### Finding the biaxial strain in the (0001) plane at which Co2NiPd (R-3m) reaches a target volume per atom

We want the biaxial strain in the (0001) plane at which Co2NiPd (R-3m) has a volume per atom of 11.971 Å³, give or take 0.020 Å³. To find it we run MACE-MPA-0 calculations with MACE 0.3.16. We're limited here, because the only settings available for a run are -3, -2, -1 and 0 %.

First we try 0 %. That gives 12.278 Å³. What we have so far is too high. Physics helps here: stretching a crystal usually gives it more volume. Following that, the next setting is -2 %, and it gives 11.957 Å³. So we have hit the target of 11.971 Å³ within the tolerance, and it took two runs in total. Interpolated between the runs, the setting for exactly 11.971 Å³ would be about -1.91 %.